# A search by density of states near the Fermi level among films that contain ruthenium

This search goes through 12 films that contain ruthenium to find a density of states near the Fermi level of 0.642 states/eV per atom, within 0.050 states/eV per atom. We calculate the density of states near the Fermi level with PBE in the unnamed code for one crystal at a time. The table below lists the mean nearest-neighbour distance of every candidate, taken from earlier calculations.

| candidate | crystal structure | film | mean nearest-neighbour distance (Å) |
|---|---|---|---|
| RuWO4(100) | Cmmm | 10.2 Å | 1.928 |
| PtRu2(001) | Immm | 8.3 Å | 2.620 |
| Ni2RuSi6(001) | Immm | 5.8 Å | 2.332 |
| Ru3Mo(0001) | P6_3/mmc | 8.6 Å | 2.562 |
| Na2CoRuO4(010) | C2/m | 7.6 Å | 2.041 |
| Zr3RuW2Si3(010) | – | 12 Å, Si at the surface | 2.595 |
| AlRu(110) | CsCl type | 6.4 Å | 2.581 |
| Sr2HfRuO6(100) | I4/m | 11.4 Å | 2.087 |
| RuBiO3(11-20) | R3c | 5.8 Å | 2.004 |
| Co5NiRu(010) | Cm | 3.8 Å | 2.351 |
| RuW2Mo4(001) | – | 10 Å, Ru at the surface | 2.625 |
| TiNbAl2Ru4(10-10) | R-3m | 5.0 Å | 2.500 |

To choose among the candidates, the search uses what earlier results show for films that contain ruthenium, namely that a larger mean nearest-neighbour distance mostly comes with a higher density of states near the Fermi level. Starting with RuW2Mo4(001), we find a density of states near the Fermi level of 0.916 states/eV per atom. Since the value is too high, we choose TiNbAl2Ru4(10-10), with a smaller mean nearest-neighbour distance of 2.500 Å. The calculation gives 0.793 states/eV per atom. A straight line through the last two results puts the target at a mean nearest-neighbour distance of about 2.347 Å. Among the crystals left, Co5NiRu(010) comes nearest with 2.351 Å, and it gives 1.567 states/eV per atom. With Co5NiRu(010), the result departs from the target despite the rule of thumb, so the mean nearest-neighbour distance alone does not settle it. A smaller mean nearest-neighbour distance should bring the value down, so we try RuWO4(100) (1.928 Å) and find 0.635 states/eV per atom. After four runs, RuWO4(100) gives 0.635 states/eV per atom and meets the target of 0.642 states/eV per atom.